### Searching among crystals of space group Cmcm for a given volume per atom

We search 9 crystals of space group Cmcm for a volume per atom of 15.85 Å³, within 0.40 Å³, calculating one candidate at a time with PET-OMat-S in UPET. Each candidate's mean atomic mass is known already. These values are listed below.

```
candidate,mean atomic mass (u)
AlMoB,44.6
ZrSbH3,43.2
K4Bi3,111.9
YAlSi,48.0
SrPtS2O,72.6
Au2Pt,196.3
NaLiCrO4,20.8
ZrCu,77.4
Zr3Te2Se,101.3
```

Among crystals of space group Cmcm, a higher mean atomic mass has mostly gone together with a larger volume per atom in earlier results. This trend, which we apply only within crystals of space group Cmcm, guides our choice.

For the first candidate, AlMoB, the calculation gives 11.73 Å³. Since the result is below the target, we turn to a crystal with a higher mean atomic mass, namely SrPtS2O (72.6 u). It gives 20.11 Å³. Drawing a straight line through the last two results, we expect the target near a mean atomic mass of 58.4 u. The closest remaining candidate is YAlSi (48.0 u), which yields 19.71 Å³. After three runs, the search stops without finding the crystal it was meant to find. The rule behind the search and the values obtained so far place the wanted mean atomic mass between 44.6 u and 48.0 u, but no remaining candidate has a mean atomic mass in that range. Of the crystals computed, YAlSi came closest, with 19.71 Å³.